Which of 10 crystals of two elements has a bulk modulus of 34.6 GPa, within 5.0 GPa? The bulk modulus is calculated with PET-MAD-S 1.6+D3(BJ) in UPET 0.3.1, one candidate at a time.

From earlier calculations, the mean nearest-neighbour distance is known for every candidate:

| candidate | mean nearest-neighbour distance (Å) |
|---|---|
| Sb2Te3 (R-3m) | 3.025 |
| HgSe (zinc blende) | 2.669 |
| Bi2Te3 (R-3m) | 3.095 |
| GeC (P6_3mc) | 1.971 |
| ZnTe (R3m) | 2.627 |
| TiS3 (P2_1/m) | 2.239 |
| In2Te5 (Cmc2_1) | 2.816 |
| As2Te3 (R-3m) | 2.861 |
| RuP2 (Pnnm) | 2.260 |
| Bi2Se3 (R-3m) | 2.893 |

For crystals of two elements, earlier results indicate that the bulk modulus is mostly lower where the mean nearest-neighbour distance is larger, which informs the choice of candidate.

Starting with Bi2Te3, the bulk modulus comes out as 28.2 GPa. Sb2Te3 follows, as its mean nearest-neighbour distance of 3.025 Å is smaller and the last result was too low. The result is 29.3 GPa. A straight line through the last two results puts the target at a mean nearest-neighbour distance of about 2.688 Å. Of those left, HgSe comes nearest (2.669 Å), and it gives 48.2 GPa. Drawing a straight line through the last two results points to a mean nearest-neighbour distance of about 2.925 Å. Bi2Se3, with 2.893 Å, is nearest among those left and gives 34.1 GPa. The search is complete, since this crystal's result is within the tolerance.